Target: a volume per atom of 23.35 Å³ ± 0.06 Å³ for BeTe (wurtzite). Parameter varied: biaxial strain in the (0001) plane. Method: RPBE, GPAW. No setting other than -1.5, -0.75, 0, +0.75 and +1.5 % can be used in the runs.

Starting at +1.5 %, the calculation yields 23.93 Å³. The current result is too high. It is known that stretching a crystal usually gives it more volume, so the search moves to 0 %, where the value is 23.33 Å³.

The result agrees with the target of 23.35 Å³ to within the tolerance, so the search is complete after two runs. Exactly 23.35 Å³ would, by interpolation, correspond to about +0.050 %.